We look for a crystal among 13 crystals that contain copper whose formation energy is 0.12 eV/atom, to within 0.03 eV/atom. Each candidate is calculated in turn with PBEsol, using SIESTA.

For each candidate, the mean nearest-neighbour distance is already known from previous calculations. The values are:

```
candidate  structure  mean nearest-neighbour distance (Å)
In3Cu5O4          Pm                               1.9679
InCuSn          P4mm                               2.8907
ZrCuGe2       P4/nmm                               2.6018
Cu5AuSn6       P-3m1                               2.6070
Al2CuRh3      P4/mmm                               2.5442
Nb2AlCu         Pmmm                               2.7127
Cr2CuS4         C2/m                               2.3049
Cu2GeO4        I-42m                               1.8416
InCuAgAu       F-43m                               2.7771
Al3CoCu3        Imm2                               2.4881
Ni3Cu7Ag2      P-4m2                               2.5217
Cu5AgSn2        Amm2                               2.6226
CuAg11Sn4       Amm2                               2.8875
```

For crystals that contain copper, previous results indicate that the formation energy is mostly higher where the mean nearest-neighbour distance is larger. This trend is used to choose candidates.

The search begins with InCuAgAu. Its calculated formation energy is −0.02 eV/atom.

The result lies below the target. We therefore move to a larger mean nearest-neighbour distance and calculate InCuSn (2.8907 Å), which yields 0.12 eV/atom.

This crystal therefore meets the requirement, which completes the search.